The aim is to find, among 8 crystals of space group P3m1 that contain nitrogen, one with a density of 5.4 g/cm³ (tolerance 0.1 g/cm³). Candidates are calculated one by one using PBE in VASP 6.6.1.

For reference, the mean atomic mass of every candidate is given below.

| candidate | mean atomic mass (u) |
|---|---|
| Al2Ga4AsN5 | 39.8 |
| In3AsPN | 77.4 |
| Al3Ga2BN6 | 26.3 |
| Al2Ga4SbN5 | 43.7 |
| Al2GaSbN4 | 37.7 |
| Al2Ga4PN5 | 36.2 |
| MgGeAsN | 46.5 |
| AlIn3N4 | 53.4 |

Earlier results for crystals of space group P3m1 that contain nitrogen show that those with a higher mean atomic mass mostly have a higher density, and this guided the choice of candidates.

1. A first calculation for MgGeAsN returns 4.2 g/cm³.
2. Too low. Moving to a higher mean atomic mass, the search takes In3AsPN, at 77.4 u, which returns 5.4 g/cm³.

This crystal meets the target within the tolerance, and the search finished after two runs.